### Biaxial strain in the (0001) plane as a handle on the minimum direct gap of AlAgS2 (P6_3/mmc)

The goal is a minimum direct gap of 3.00 eV, within 0.01 eV, for AlAgS2 (P6_3/mmc). The setting to adjust is the biaxial strain in the (0001) plane, and each run uses HSE06 in VASP 6.6.1. Structures were not relaxed with the method used here but earlier, with r2SCAN. Keep in mind that calculations are possible at 0, +1, +2 and +3 % only.

Starting at 0 %, the result is 2.89 eV.
Since the starting setting was an extreme one and its result came out too low, the search can only move in one direction. Trying +1 % gives 3.01 eV.
Since this is within the tolerance, no further runs are needed. In total the search took two runs.